We seek the strain along [010] under uniaxial stress at which Al2SbAs (Pmn2_1) has a maximum zone-centre phonon frequency without LO shift of 367.6 cm⁻¹, to within 0.7 cm⁻¹, and determine it with PBEsol calculations in VASP. Calculations are available only at the following settings: -4.5, -3, -1.5 and 0 %.

The first run, at 0 %, gives 359.0 cm⁻¹. The first run used a setting at one end of the available range, and its value came out too low. Only the settings on one side of it therefore remain, and the next is -3 %, which gives 367.8 cm⁻¹. The result meets the target of 367.6 cm⁻¹ within the tolerance, which ends the search after two runs. For completeness, interpolation between the runs gives about -2.93 % for exactly 367.6 cm⁻¹.